# Finding the biaxial strain in the (0001) plane that gives ZrSnSe2S2 (P3m1) a desired mean nearest-neighbour distance

For ZrSnSe2S2 (P3m1), the biaxial strain in the (0001) plane is sought at which its mean nearest-neighbour distance comes to 2.6470 Å, within 0.0020 Å, by means of rev-vdW-DF2 calculations performed with VASP. Calculations are available only at -2.4, -1.2, 0, +1.2 and +2.4 %, so the answer can be given only in terms of these settings.

At +2.4 %, the initial run produces 2.6531 Å. The present value is too high. Given that stretching a crystal usually moves its atoms apart, the appropriate step is towards 0 %, and the run at that setting returned 2.6308 Å.

The last two runs, joined by a straight line, suggest that the target lies at about +1.7 %. The next run therefore uses +1.2 %, the nearest setting available, and gives 2.6419 Å. Since the target of 2.6470 Å falls between the results at +1.2 % and +2.4 %, two adjacent settings, and neither is within the tolerance, the search concludes without a match. The nearer of the two is +1.2 %, which gave 2.6419 Å, and a linear interpolation suggests that the target would be reached near +1.7 %.

The runs described above are collected in the table below, in the order in which they were carried out.

| strain (%) | mean nearest-neighbour distance (Å) |
|---|---|
| 2.4 | 2.6531 |
| 0 | 2.6308 |
| 1.2 | 2.6419 |